Aim: the biaxial strain in its plane that brings the film height of MoSnS4 (single layer) to 3.237 Å, within 0.004 Å. Method: CHGNet 0.3.0 in the chgnet package. The protocol allows runs at -1, 0, +1 and +2 % and at no other settings.

At 0 %, the first calculation yields 3.252 Å. The value is above the target, and one run does not show the direction. A second run at +2 % gives 3.208 Å. A straight line through the last two runs reaches the target at about +0.7 %. The nearest available setting is +1 %, which gives 3.240 Å. With this the target is met, and I close the search after three runs.